Searching among crystals that contain lithium for a prescribed elastic constant C33

Which of 10 crystals that contain lithium has an elastic constant C33 of 48.69 GPa, within 4.00 GPa? We calculate the elastic constant C33 one candidate at a time with PET-OMat-S in UPET 0.3.1. The candidates and their mean nearest-neighbour distance, as obtained in earlier calculations, are:

```
candidate           mean nearest-neighbour distance (Å)
Na2LiCuTe2 (P-6m2)                                2.857
Li3Mg5 (P3m1)                                     3.074
Li4InAgGe2 (R-3m)                                 2.701
Li3P (P6_3/mmc)                                   2.476
LiSnBO4 (I-4)                                     1.631
Li3Mn (P4/mmm)                                    2.799
Li18Ga5Si3 (P3m1)                                 2.565
Li3PdRu3O8 (R-3m)                                 2.082
LiCdBi (P4/nmm)                                   3.043
Li2Zn2AsP (R3m)                                   2.515
```

Earlier results for crystals that contain lithium show that a larger mean nearest-neighbour distance mostly goes with a lower elastic constant C33, which guides the choice of candidates. For LiSnBO4, the first candidate, the elastic constant C33 comes out as 100.33 GPa. The result exceeds the target. We turn to Li3PdRu3O8, whose mean nearest-neighbour distance is larger at 2.082 Å, and obtain 131.18 GPa. The rule of thumb fails for Li3PdRu3O8, whose result moved away from the target. The mean nearest-neighbour distance alone does not decide the outcome. Since the value lies above the target, we choose LiCdBi, a crystal with a larger mean nearest-neighbour distance (3.043 Å). It returns 49.96 GPa. This is the crystal sought, and the search ends after three runs.